The question is which of 11 crystals of space group Fm-3m that contain fluorine has a lattice parameter a of 8.12 Å, within 0.06 Å. Candidates were calculated one after another with LDA using VASP.

The mean atomic mass of each candidate is already known and is listed below.

```
candidate  mean atomic mass (u)
K3YF6                        32
K2LiAlF6                     23
TlCuF6                       48
Rb2NbF6                      42
Na3ScF6                      23
SiH8N2F6                     10
CaPbF6                       45
Cs2YTlF6                     67
MgZrF6                       29
Rb2LiNbF6                    38
ZrF6                         29
```

The selection was guided by earlier results for crystals of space group Fm-3m that contain fluorine, in which a higher mean atomic mass is mostly accompanied by a larger lattice parameter a.

1. First, Rb2NbF6 was calculated, yielding a lattice parameter a of 8.34 Å.
2. The target having been exceeded, Rb2LiNbF6 was chosen for its lower mean atomic mass of 38 u. Its calculation gave 8.12 Å.

Since the result corresponds to the target of 8.12 Å, this crystal was taken as the one sought.